The question is at which biaxial strain in the (001) plane the mean nearest-neighbour distance of Al4As3P (Pmm2) reaches 2.3745 Å, within 0.0008 Å. Calculations with GFN1-xTB in tblite are used to answer it. Calculations are available only at -2.4, -1.6, -0.8 and 0 %.

The search begins at -1.6 %, which yields 2.3805 Å. The value so far is too high. It is known that stretching a crystal usually moves its atoms apart. The next run therefore uses -2.4 %, which gives 2.3751 Å. This result is within the tolerance. No further run is needed.